The question is which of 10 crystals of space group Fm-3m has a band gap within 0.20 eV of 5.46 eV. PBE calculations in ABINIT are done for one candidate at a time.

Values of the mean nearest-neighbour distance from earlier calculations are available for the candidates and are summarised below.

| candidate | mean nearest-neighbour distance (Å) |
|---|---|
| YCd3 | 3.12 |
| TaV3 | 2.68 |
| Rb2TiCl6 | 2.65 |
| NaPF6 | 1.72 |
| InPb3 | 3.43 |
| Na2LiScF6 | 2.17 |
| Cs2KInF6 | 2.41 |
| Mg2HfTiO6 | 2.11 |
| Mo3Si | 2.68 |
| BiF3 | 2.50 |

Earlier results for crystals of space group Fm-3m show that those with a larger mean nearest-neighbour distance mostly have a smaller band gap. This was used to guide the choice.

1. The first candidate is YCd3, with a band gap of 0.00 eV.
2. Too low a value calls for a smaller mean nearest-neighbour distance. The next candidate, Na2LiScF6 with 2.17 Å, gives 6.12 eV.
3. From the last two results, a linear estimate gives roughly 2.27 Å for the mean nearest-neighbour distance. The candidate left that comes nearest is Cs2KInF6 (2.41 Å). It gives 5.49 eV.

Since the result agrees with 5.46 eV, this crystal is the one that was looked for.